## GdY3Cu2O8 (Amm2): finding the strain along [010] under uniaxial stress that gives a chosen density

We seek the strain along [010] under uniaxial stress at which the density of GdY3Cu2O8 (Amm2) comes to 6.39 g/cm³, within 0.01 g/cm³. Each run is a calculation with CHGNet 0.3.0 in the chgnet package. Only the settings -2, -1, 0, +1 and +2 % can be computed.

Starting at +2 %, we obtain 6.27 g/cm³. The value so far is too low. It is known that stretching a crystal usually lowers its density. The next setting is therefore +1 %, on the side this points to. It gives 6.30 g/cm³. The last two runs define a straight line. It meets the target at roughly -2.0 %, so the next run is at -2 %. The value is 6.39 g/cm³. The tolerance is satisfied. The search therefore ends.